### The volume per atom of crystals that contain platinum and the search for a given value

Among 12 crystals that contain platinum, I looked for one with a volume per atom of 15.90 Å³, within 0.30 Å³, calculating the volume per atom with PBE in VASP for one candidate at a time. Below is the mean atomic mass of every candidate, which did not need to be calculated:

```
candidate	mean atomic mass (u)
Pt4Si3Sn3 (P-6m2)	122
SrCoPtAs2 (P2_1/c)	98
LaPt2Si2 (P4/nmm)	117
Fe2CoPt (Pmmm)	91
Co8Pt4Ge5 (I4/m)	95
PtSnSe (P2_13)	131
PtIr (C2/m)	194
NaPdPtSb (P3m1)	112
Fe2PdPt (Pmmm)	103
FePdPt (P3m1)	119
FeNi2Pt (P3m1)	92
NiPtAsI (P3m1)	114
```

The search was guided by a trend seen in earlier results for crystals that contain platinum, namely that a higher mean atomic mass mostly comes with a larger volume per atom. The first calculation, for Co8Pt4Ge5, gave 13.34 Å³. That is too low, so I took a crystal with a higher mean atomic mass next: FePdPt, with a mean atomic mass of 119 u. It gave 14.54 Å³. The result being too low, the next candidate was PtSnSe, which has a higher mean atomic mass (131 u). It gave 21.50 Å³. A linear estimate from the last two results gives a mean atomic mass of about 121 u. The closest remaining candidate is Pt4Si3Sn3, with 122 u, which gave 19.45 Å³. I regret that the search ended without finding a crystal that meets the requirement. By the rule that guided it and by the results obtained, the mean atomic mass of the wanted crystal should fall between 119 u and 122 u. No untried candidate lies in that interval. Of all the crystals computed, FePdPt came closest, with 14.54 Å³.